There are 11 crystals of two elements to choose from. We want one whose density is 1.79 g/cm³, to within 0.40 g/cm³. The density is calculated for each candidate in turn, with VASP at the revTPSS level. Each candidate comes with a known mean atomic mass, shown here.

```
candidate   structure  mean atomic mass (u)
Si5C             P3m1                  25.4
Zr3Ga      Cu3Au type                  85.8
W2C         CdI2 type                 126.6
ZnO         rock salt                  40.7
ZrN         rock salt                  52.6
GeO2         P4_2/mnm                  34.9
CaGe2          I4/mmm                  61.8
TiS2         I4_1/amd                  37.3
Cu3Pt      Cu3Au type                  96.4
Ca3Al           Fm-3m                  36.8
SiO2           C222_1                  20.0
```

Earlier results for crystals of two elements show a trend. Those with a higher mean atomic mass mostly have a higher density. We use this to guide the choice.

Candidate 1 is W2C. It gives 17.08 g/cm³. Since the value is too high, we look for a lower mean atomic mass. SiO2 has 20.0 u. It gives 2.11 g/cm³. The result is close enough to the target. So this crystal is the one we wanted.